Using VASP and HSE06, we sought the strain along [001] under uniaxial stress at which the band gap of BaSrTi2O6 (Pmm2) comes to 3.51 eV, with a tolerance of 0.01 eV. Relaxation of the structures was done earlier with r2SCAN. The possible settings are 0, +0.8, +1.6 and +2.4 %, and no others.

The first run, at 0 %, gives 3.44 eV. With the first run at an extreme setting and its value too low, the search can only continue to one side. +1.6 % gives 3.55 eV. From a straight line through the last two runs, the estimate is +1.02 %. The run at +0.8 %, nearest to it, gives 3.49 eV. No available setting reaches 3.51 eV within tolerance. It lies between the results for the neighbours +0.8 % and +1.6 %, of which +0.8 % is closer, with 3.49 eV. A straight line between them gives about +1.07 %.